The aim here is to find, among 9 crystals of two elements, one with a volume per atom of 11.34 Å³ to within 0.50 Å³. Each candidate gets its own r2SCAN+rVV10 calculation in VASP, one after the other. Below is the mean atomic mass for every candidate, known before the search starts.

```
candidate	mean atomic mass (u)
TiAl (WC type)	37
CaO (CsCl type)	28
GaAs (zinc blende)	72
TiO2 (CdI2 type)	27
CuI (CsCl type)	95
PtSe2 (CdI2 type)	118
SiC (wurtzite)	20
CdS (rock salt)	72
Si3N4 (P-43m)	20
```

We lean on earlier results for crystals of two elements, in which a higher mean atomic mass mostly goes together with a larger volume per atom.

Our first calculation, for PtSe2, gives 21.30 Å³.

The result is above the target, so the next pick has a lower mean atomic mass. That is GaAs, with 72 u, and it gives 22.56 Å³.

For GaAs the result moved away from the target, which shows that the mean atomic mass alone does not settle it. The search continues. To bring the value down to the target, we chose a crystal with a lower mean atomic mass, namely Si3N4 at 20 u. The result is 9.81 Å³.

Drawing a straight line through the two latest results, the target should sit at a mean atomic mass of roughly 26 u. Among those left, TiO2 is nearest at 27 u. Its result is 11.45 Å³.

So this is the crystal we were looking for, and the search ends after four runs.